Which of the crystals that contain silver has the longitudinal speed of sound we want

Take 12 crystals that contain silver. We're looking for a longitudinal speed of sound of 3.0 km/s, to within 0.1 km/s. We compute one candidate at a time, with PBEsol in VASP. First, the volume per atom of each candidate. These come from earlier calculations.

| candidate | volume per atom (Å³) |
|---|---|
| K2AgP (Cmcm) | 27.4 |
| YZnAgP2 (P3m1) | 18.7 |
| Ca2ZnAg (Amm2) | 25.7 |
| NaAgCl2 (P4/mmm) | 20.8 |
| YSc3Ag4 (Im-3m) | 20.3 |
| Cu3AgCl4 (P-43m) | 20.1 |
| Sc2CuAg (P4/mmm) | 18.1 |
| InAg (C2/m) | 20.2 |
| Mg2AlAgS4 (I-42m) | 21.6 |
| Mg2AlAgSe4 (I-42m) | 25.1 |
| Tl2CuAgTe4 (I-4) | 32.3 |
| NbAg3S4 (P-43m) | 26.1 |

Here is a useful trend. Among crystals that contain silver, when the volume per atom is larger, the longitudinal speed of sound is mostly lower. Earlier results show this. We follow it.

The first run is Mg2AlAgS4, and it gives 5.5 km/s. Too high. So next we want a larger volume per atom. That's K2AgP, at 27.4 Å³. It gives 3.6 km/s. The value is too high, so we move to a larger volume per atom. We take Tl2CuAgTe4 (32.3 Å³) and get 3.0 km/s. That is close enough to 3.0 km/s. We are done after three runs.